## The in-plane stress of CsPbI3 (P4/mbm) as a function of biaxial strain in the (001) plane

The question is which biaxial strain in the (001) plane gives CsPbI3 (P4/mbm) an in-plane stress of 0.480 GPa, within 0.050 GPa. Runs at several settings with PBE in VASP answer it. For reference, the available settings are -2, -1, +1 and +2 %, and no others.

A first run is made at -1 %. The result is -0.283 GPa. The value so far is too low. Since more stretching needs more tensile stress, the next run moves to +2 %, which gives 0.493 GPa. The result meets the target within the tolerance, which ends the search after two runs. An interpolation between the runs places an exact value of 0.480 GPa at roughly +1.95 %.